### Screening crystals with the half-Heusler structure that contain antimony for a target minimum direct gap

Target: a minimum direct gap of 0.650 eV, within 0.040 eV. Candidates: 10 crystals with the half-Heusler structure that contain antimony. Method: WC in Elk, one candidate per run. The structures come from an earlier relaxation with PBEsol.

The known mean atomic masses of the candidates are as follows.

| candidate | mean atomic mass (u) |
|---|---|
| LuNiSb | 118.47 |
| YPtSb | 135.25 |
| TiCoSb | 76.19 |
| YNiSb | 89.79 |
| VFeSb | 76.18 |
| ZrCoSb | 90.64 |
| ScNiSb | 75.14 |
| LuPdSb | 134.38 |
| LiMgSb | 51.00 |
| ScPdSb | 91.05 |

This trend holds for crystals with the half-Heusler structure that contain antimony in earlier results: a higher mean atomic mass mostly means a smaller minimum direct gap. It guides the next choice. We start with ScPdSb. It gives 1.180 eV. This is too high, so a crystal with a higher mean atomic mass is next: LuNiSb, with 118.47 u. It gives 1.218 eV. The result for LuNiSb moved away from the target, against the rule of thumb. So mean atomic mass is not all that counts. The search goes on. Since the value is too high, we try YPtSb. Its mean atomic mass of 135.25 u is higher. The result is 0.322 eV. A straight line gives about 129.11 u for the mean atomic mass. Among the remaining crystals, LuPdSb (134.38 u) is nearest. The result is 0.663 eV. This is the crystal sought. In total, four runs were made.